## Selection by formation energy within crystals that contain gallium

A search was undertaken among 10 crystals that contain gallium for a formation energy of −0.5435 eV/atom, within 0.0300 eV/atom. Candidates are treated individually, with PET-OMat-S in UPET. The mean nearest-neighbour distance of each candidate is known from earlier calculations and is listed below.

| candidate | mean nearest-neighbour distance (Å) |
|---|---|
| GaCuSeS (Cc) | 2.34 |
| Nb2GaAsS4 (P-3m1) | 2.52 |
| Ga2InBiAs2 (P3m1) | 2.61 |
| ScGaInBN4 (P2/m) | 1.71 |
| Ga4InSb5 (R3m) | 2.71 |
| GaCoAgSb (Pmn2_1) | 2.53 |
| MgMn6AlGa2As3 (P-6m2) | 2.56 |
| TiGa2Ag (Heusler) | 2.79 |
| NaGaS2 (I4/mcm) | 2.51 |
| GaIn5As3P3 (P31m) | 2.55 |

For crystals that contain gallium, a larger mean nearest-neighbour distance has mostly been accompanied by a higher formation energy in earlier results. This relation is used to direct the search.

The first candidate is Ga2InBiAs2, whose formation energy comes out as −0.0943 eV/atom.

The result lies above the target. Accordingly, GaCuSeS was selected, whose mean nearest-neighbour distance of 2.34 Å is smaller. Its calculation yielded −0.5228 eV/atom.

This crystal is therefore the one sought, and the search is concluded after two runs.